Finding a crystal with a chosen effective hole mass among crystals that contain yttrium

The target is an effective hole mass of 1.327 mₑ, within 0.070 mₑ. The candidates are 12 crystals that contain yttrium. One candidate at a time is calculated with PBEsol in the unnamed code. The table below lists one value per candidate. That value is the band gap, taken from earlier calculations.

| candidate | structure | band gap (eV) |
|---|---|---|
| YGaO3 | C2/m | 2.9 |
| YTaO4 | P-4m2 | 2.4 |
| YGa2InN4 | P3m1 | 0.8 |
| Y2TlCuS4 | Cmcm | 0.7 |
| YNbO4 | P-4m2 | 1.7 |
| Li2YSbTeSe3 | Pm | 0.9 |
| YAlGaInO6 | R3 | 2.8 |
| NaYSeS | Cm | 1.9 |
| Y2I2NCl | P-4m2 | 0.5 |
| YSc2GaN4 | I4/mmm | 0.4 |
| RbY2CuS4 | Cmcm | 0.9 |
| Y2Au2S3O | Pm | 1.6 |

The choice of candidate follows a rule for crystals that contain yttrium. In earlier results, a larger band gap mostly came with a larger effective hole mass.

The calculation for YAlGaInO6 comes first. Its effective hole mass is 2.150 mₑ.

The target is lower. Hence YNbO4 is tried, whose band gap is smaller at 1.7 eV. Its value is 1.335 mₑ.

The crystal matches the target within the tolerance. No further candidates are needed.